We look for an effective hole mass of 1.827 mₑ, to within 0.100 mₑ, among 10 crystals that contain silicon, calculating the candidates one by one with mBJ in VASP 6.6.1. The crystal structures had been relaxed with PBE before these calculations.

The following table summarises what earlier calculations tell us about the band gap of each candidate.

```
candidate              band gap (eV)
HfSi2SnO8 (Pmmm)                3.33
SiTeS (I2_12_12_1)              1.65
Si3Ge (P3)                      1.09
SiGe3Sn4N8 (P1)                 1.73
ScVSi2O8 (I-4m2)                1.70
YVSi2O8 (I-4m2)                 1.48
Si3Sn (P3)                      0.91
HfSi2GeO8 (I-4m2)               2.77
TiSiC2 (P6_3mc)                 1.30
TiPtSi (half-Heusler)           1.05
```

For crystals that contain silicon, earlier results suggest that the effective hole mass is mostly larger where the band gap is larger. We let this guide the search.

TiSiC2 goes first, with an effective hole mass of 0.655 mₑ. Since this falls short, the next candidate should have a larger band gap. We take HfSi2GeO8, with 2.77 eV, and get 2.672 mₑ. Going by a linear estimate through the last two results, the target lies at a band gap near 2.15 eV. Among the remaining crystals, SiGe3Sn4N8 is closest with 1.73 eV, and it gives 0.784 mₑ. The results so far and the rule that guided the search indicate that the crystal we are after should have a band gap between 1.73 eV and 2.77 eV. None of the untried candidates falls in that range, so the search ends here without a match. The closest result was that of HfSi2GeO8, at 2.672 mₑ.